We want the biaxial strain in the (0001) plane at which V2SiC (R-3m) has a density of 5.086 g/cm³, within 0.005 g/cm³. To find it, runs are made with SevenNet-l3i5 in SevenNet 0.13.0. The choice of settings is limited to 0, +0.75, +1.5 and +2.25 %, and no further values can be calculated.

At 0 %, the starting point, the result is 5.117 g/cm³. The value so far is too high. Since stretching a crystal usually lowers its density, the next setting to try is +0.75 %, which gives 5.083 g/cm³. That is close enough to the target to count, and the search ends here. Between the runs, the value should equal 5.086 g/cm³ exactly at about +0.684 %, by interpolation.